Screening crystals that contain aluminium by density

The aim is to find, among 13 crystals that contain aluminium, a crystal whose density is 4.178 g/cm³ within 0.200 g/cm³. We use vdW-DF-cx in VASP and calculate one candidate at a time. Each candidate's mean atomic mass is available in advance, as listed below.

\begin{tabular}{lr}
\hline
candidate & mean atomic mass (u) \\
\hline
InAlN2 (P3m1) & 42 \\
Lu2MgAl (Heusler) & 100 \\
AlGaIr2 (P4/mmm) & 120 \\
LaAl2 (cubic Laves) & 64 \\
AlNi (CsCl type) & 43 \\
AlGaBP3 (P3m1) & 33 \\
BaAl2 (cubic Laves) & 64 \\
Al2NiRu (P4/mmm) & 53 \\
Ti2AlC (P6\_3/mmc) & 34 \\
TaNbAl10 (P312) & 45 \\
AlGaRu2 (P4/mmm) & 75 \\
AlGa2InTe4 (P3m1) & 99 \\
AlWSe4 (Cmmm) & 88 \\
\hline
\end{tabular}

For crystals that contain aluminium, earlier results suggest that the mean atomic mass and the density tend to rise together. That helps in choosing which candidate to try.

For LaAl2, the first candidate, the density is 4.843 g/cm³. Since the value is too high, we move to Al2NiRu, which has a lower mean atomic mass (53 u). The result is 7.071 g/cm³. The result for Al2NiRu moved away from the target, against the rule of thumb. So the mean atomic mass is not all that counts. We continue the search. We need a lower value, so we choose AlGaBP3 with its lower mean atomic mass of 33 u. It gives 3.176 g/cm³. We need a higher value, so we choose InAlN2 with its higher mean atomic mass of 42 u. It gives 5.429 g/cm³. A straight line through the last two points reaches the target at a mean atomic mass near 37 u. The best match left is Ti2AlC, with a mean atomic mass of 34 u, which gives 4.075 g/cm³. This crystal is the one we were looking for.